# Search for a given bulk modulus among crystals that contain titanium

This entry seeks, among 14 crystals that contain titanium, one with a bulk modulus of 134.9 GPa, within 6.0 GPa. The bulk modulus is calculated for one candidate at a time with PET-OMAD-S in UPET.

From earlier calculations, the formation energy of every candidate is already known:

| candidate | formation energy (eV/atom) |
|---|---|
| ScTi6Mo (P-6m2) | 0.0980 |
| Hf3TiC4 (Pm-3m) | −0.9459 |
| Zr4HfTi2NbSi8 (Pm) | −0.9164 |
| TiVW2N2 (Imm2) | −0.7445 |
| Ti6AlInC2 (P4/mmm) | −0.6401 |
| Ti2Ta2NbSi5 (R3m) | −0.3118 |
| Ti6CN5 (C2/m) | −1.8222 |
| TiTaNb2C4 (I-4m2) | −0.7588 |
| HfTiSi4 (F222) | −0.6114 |
| TiNb2Ru3 (P4/mmm) | −0.3688 |
| Ti3Ta3Cu2Ru4 (P-3m1) | −0.3255 |
| HfTiVN3 (P3m1) | −1.6630 |
| Ti3Nb2N5 (R-3m) | −1.6517 |
| Ti2MoCN2 (P3m1) | −1.2156 |

Within crystals that contain titanium, earlier results link a higher formation energy to a lower bulk modulus in most cases, which guides the choice of candidates. For TiVW2N2, the first candidate, the calculation gives 263.0 GPa. With the result too high, ScTi6Mo is chosen for its higher formation energy of 0.0980 eV/atom. It returns 120.8 GPa. Since the result falls short of the target, Ti2Ta2NbSi5 follows, its formation energy being lower at −0.3118 eV/atom. The result is 140.1 GPa. That value meets the target of 134.9 GPa, so this crystal is the one looked for.